Which of 10 scandium vacancies has a defect formation energy of 1.794 eV, within 0.400 eV? To find out, the defect formation energy is calculated with PBEsol in Quantum ESPRESSO 7.5 for one candidate at a time.

As a starting point, earlier calculations supply the maximum shift of a host atom of each candidate, summarised below.

```json
[
  {"candidate": "Sc2SnPbO6", "crystal structure": "R3", "defect": "Sc vacancy (site 2 of 2), cell of 29 atoms", "max. shift of a host atom (Å)": 0.6},
  {"candidate": "Sc2SO2", "crystal structure": "P6_3/mmc", "defect": "Sc vacancy, cell of 29 atoms", "max. shift of a host atom (Å)": 0.2},
  {"candidate": "ScGaO3", "crystal structure": "R3c", "defect": "Sc vacancy, cell of 39 atoms", "max. shift of a host atom (Å)": 0.3},
  {"candidate": "YSc", "crystal structure": "WC type", "defect": "Sc vacancy, −2.4% biaxial strain in the (0001) plane, cell of 35 atoms", "max. shift of a host atom (Å)": 0.1},
  {"candidate": "ScCd3", "crystal structure": "P6_3/mmc", "defect": "Sc vacancy, cell of 23 atoms", "max. shift of a host atom (Å)": 0.1},
  {"candidate": "YSc2GaN4", "crystal structure": "Pmmm", "defect": "Sc vacancy, cell of 31 atoms", "max. shift of a host atom (Å)": 0.2},
  {"candidate": "Sc2Al3GaN6", "crystal structure": "Cm", "defect": "Sc vacancy (site 1 of 2), cell of 35 atoms", "max. shift of a host atom (Å)": 0.2},
  {"candidate": "Sc3AlN4", "crystal structure": "Pm-3m", "defect": "Sc vacancy, cell of 31 atoms", "max. shift of a host atom (Å)": 0.1},
  {"candidate": "Sc3InN4", "crystal structure": "P4/mmm", "defect": "Sc vacancy (site 2 of 2), cell of 31 atoms", "max. shift of a host atom (Å)": 0.2},
  {"candidate": "YSc2N3", "crystal structure": "P-3m1", "defect": "Sc vacancy, cell of 23 atoms", "max. shift of a host atom (Å)": 0.2}
]
```

To guide the choice, we rely on earlier results for scandium vacancies: in these, a larger maximum shift of a host atom is mostly found together with a higher defect formation energy.

Starting with the Sc vacancy in YSc2N3, we obtain a defect formation energy of 9.965 eV. Too high. Following the rule of thumb, we move to a smaller maximum shift of a host atom and calculate the Sc vacancy in YSc (0.1 Å), which gives 1.812 eV. The result agrees with the target within the tolerance, so the search ends with this crystal.